At which strain along [1-100] under uniaxial stress does the density of Hf2InC (P6_3/mmc) come to 11.28 g/cm³, within 0.01 g/cm³? SevenNet-0 calculations in SevenNet 0.13.0 were used to find out. No runs could be made outside the settings -1.2, 0, +1.2 and +2.4 %.

The starting point was 0 %. The result was 11.23 g/cm³. It was known that stretching a crystal usually lowers its density. As the current value was too low, the search moved to -1.2 %, which gave 11.28 g/cm³. This was within the tolerance, and the search ended after two runs.